This part of the data set looks for a crystal among 11 crystals of space group C2/m that contain oxygen whose bulk modulus is 262.1 GPa, to within 4.0 GPa. Candidates are calculated one after the other with PBE in VASP. Earlier calculations give the volume per atom of each candidate, and these values are listed in the following table.

| candidate | volume per atom (Å³) |
|---|---|
| Na2LiRh3O6 | 10.7 |
| Ba2TaBiO6 | 16.2 |
| ZnAg2SnO4 | 14.1 |
| Al2O3 | 9.7 |
| Sr4MgZnB4O12 | 11.8 |
| Mg4SiGeO8 | 10.3 |
| MgHfO3 | 13.1 |
| Hf2In2O7 | 15.5 |
| WSi3O8 | 8.9 |
| Bi4PClO4 | 19.5 |
| InCu7O4 | 14.8 |

In earlier results for crystals of space group C2/m that contain oxygen, a lower bulk modulus mostly appears together with a larger volume per atom, and the search used this relation to decide which candidates to calculate. The search begins with InCu7O4, and the calculation gives 80.3 GPa. The value falls short, so WSi3O8 is calculated next, as its volume per atom of 8.9 Å³ is smaller. This gives 263.3 GPa. With this the search ended, since this crystal meets the target of 262.1 GPa, after two runs in total.